Calculations with PET-MAD-S 1.6+D3(BJ) in UPET search 11 crystals that contain arsenic for a mean nearest-neighbour distance of 3.45 Å, within 0.04 Å, one candidate at a time. For every candidate, the mean atomic mass is available beforehand and appears in the table below.

| candidate | structure | mean atomic mass (u) |
|---|---|---|
| Ga6Sb2As3P | Pmm2 | 76.47 |
| CaMgZn4As4 | P2/m | 62.56 |
| Al4SbAs2P | Aem2 | 51.31 |
| Cs3Rb2Ca2As3 | Imm2 | 87.46 |
| Al2In2SbAs2P | Pm | 73.27 |
| Al2Ga2SbAs3 | Amm2 | 67.49 |
| AlInAsP | R3m | 61.92 |
| In2AsP | R3m | 83.88 |
| Al2GaIn2As5 | Pm | 72.79 |
| Cs4RbCa2As3 | I4/mmm | 92.20 |
| Al5In3As2P6 | C2 | 50.94 |

Earlier results indicate that, within crystals that contain arsenic, the mean nearest-neighbour distance is mostly larger where the mean atomic mass is higher. This trend guides the selection.

The search starts with CaMgZn4As4, whose mean nearest-neighbour distance comes out at 2.56 Å. That is too low, so the next candidate has a higher mean atomic mass: Cs3Rb2Ca2As3, at 87.46 u. It gives 3.41 Å. The search therefore ends with this crystal, after two runs.